### Finding the strain along [010] under uniaxial stress that gives Y4AsClO4 (P2/m) the transverse strain we want

We want the strain along [010] under uniaxial stress at which the transverse strain of Y4AsClO4 (P2/m) reaches 0.26 %, within 0.03 %, and we find it with PBE calculations in GPAW 26.7.0. The runs are limited to -1, -0.5, +0.5 and +1 %, and nothing in between.

Running first at +0.5 %, we get -0.14 %. Right now we are too low. Here the physics helps: a crystal that is stretched in one direction usually shrinks across it. That points us to -0.5 %, which gives 0.14 %.

The linear estimate from the last two runs puts the target at about -0.93 %. So we go to -1 %, the nearest setting we have, which gives 0.28 %. We are within the tolerance now, so we can stop. In total it takes three runs.